Among 9 crystals of space group P6_3/mmc, I looked for a minimum direct gap of 1.7 eV to within 0.1 eV, calculating one candidate at a time with HSE06 in VASP 6.6.1. The structures themselves come from an earlier relaxation with r2SCAN. Here is the mean atomic mass of each candidate, known in advance:

```
candidate	mean atomic mass (u)
Ba3SbN	110
ScAlCd4O7	49
AlAgO2	42
ZnMoN2	47
AlAgS2	50
MgCN2	16
LiAlS2	25
GaCuO2	41
AlAgSe2	73
```

To pick the next candidate, I leaned on a pattern seen in earlier results for crystals of space group P6_3/mmc: where the mean atomic mass is higher, the minimum direct gap is mostly smaller. I began with GaCuO2 and got 3.8 eV. That is too high, so next comes a crystal with a higher mean atomic mass: AlAgSe2, with 73 u. It gives 2.0 eV. The result is above the target, so I picked Ba3SbN, whose mean atomic mass is higher at 110 u. It gives 1.5 eV. After three runs, the search ends without a match. Going by the results so far and the rule I used to steer the search, the crystal I was after should have a mean atomic mass between 73 u and 110 u. Yet none of the candidates I had not tried falls in that range. The closest I came was Ba3SbN, at 1.5 eV.